# Choice of strain along [001] under uniaxial stress for a target mean nearest-neighbour distance of ZrSi2Ge4SnO16 (Cm)

Runs with PBEsol in VASP determine at which strain along [001] under uniaxial stress the mean nearest-neighbour distance of ZrSi2Ge4SnO16 (Cm) comes to 1.865 Å, within 0.001 Å. Runs can be made at -2.4, -1.6, -0.8 and 0 % and at no other settings.

Starting at 0 %, the result is 1.867 Å. As the value is too high and stretching a crystal usually moves its atoms apart, the next run uses −1.6 %. The result is 1.862 Å. By linear estimate from the last two runs, the target lies at about −0.64 %. The run at −0.8 %, the nearest setting available, gives 1.865 Å. This is within tolerance of the target, 1.865 Å, and the search ends after three runs.